Sought: a crystal among 14 crystals of three elements whose minimum direct gap is 5.63 eV, within 0.20 eV. The minimum direct gap is obtained with mBJ in VASP, for one candidate at a time. The crystal structures had been relaxed with PBE before these calculations.

Known values of the mean atomic mass for the candidates are given in the following table.

```
candidate,structure,mean atomic mass (u)
NaLiC2,C2/c,13.5
Y2Si2O7,C2/m,31.5
GaAlP2,P-4m2,39.7
LuTaO4,P2/c,70.0
MgZnTe2,Cmmm,86.2
YScO3,R3c,36.4
AlPO4,P3_121,20.3
Cd2SO4,P2/c,45.8
Sc3AlO6,Cm,25.8
Cs3As5O9,P31m,54.0
Li3NO4,Pnma,12.4
InPS3,Immm,48.4
MgZn2O3,Cm,33.8
ZnCd2Te3,I-4m2,112.2
```

Earlier results for crystals of three elements show that those with a higher mean atomic mass mostly have a smaller minimum direct gap. This was used to guide the choice of candidates.

The first candidate is ZnCd2Te3, and its minimum direct gap comes out as 1.81 eV.

A crystal with a lower mean atomic mass is required, as the last value is too low. LuTaO4, whose mean atomic mass is 70.0 u, yields 5.69 eV.

The target 5.63 eV is thereby met, so this crystal was taken as the one looked for.